### How the volume per atom of BaSrTi2O6 (P4/mmm) responds to biaxial strain in the (100) plane

The target is a volume per atom of 13.02 Å³ for BaSrTi2O6 (P4/mmm), with a tolerance of 0.04 Å³. The setting varied is the biaxial strain in the (100) plane. Each run uses revPBE in SIESTA 5.4.2. Only the settings -2.4, -1.2, 0, +1.2 and +2.4 % were available for the runs.

At 0 %, the calculation yields 12.82 Å³. The value obtained so far is too low. Since stretching a crystal usually gives it more volume, the search moves to +2.4 %. This run gives 13.24 Å³.

By a linear estimate, the target lies at roughly +1.1 %. The run is made at +1.2 %, the nearest available setting. It returns 13.03 Å³. This is close enough to the target value of 13.02 Å³. The search therefore ends.